At which biaxial strain in the (001) plane does the band gap of Sn2Pb2Te2SeS (Pm) reach 0.946 eV, within 0.008 eV? Calculations with PBE0@PBE in GPAW answer this. The crystal structures had been relaxed beforehand with another method, PBE. For this question the available settings are -1, -0.5, 0, +0.5 and +1 %, and the answer must be drawn from among them.

We begin at 0 % and obtain 1.097 eV. The value is too high. Since one run alone does not show which way to go, we make a second at +0.5 %, which gives 1.101 eV. Turning round after a step in the wrong direction, we try -0.5 % and find 1.039 eV. We moved the right way, though not far enough, and so continue to -1 %, which yields 0.947 eV. This lies within the tolerance of the target, so the search ends after four runs.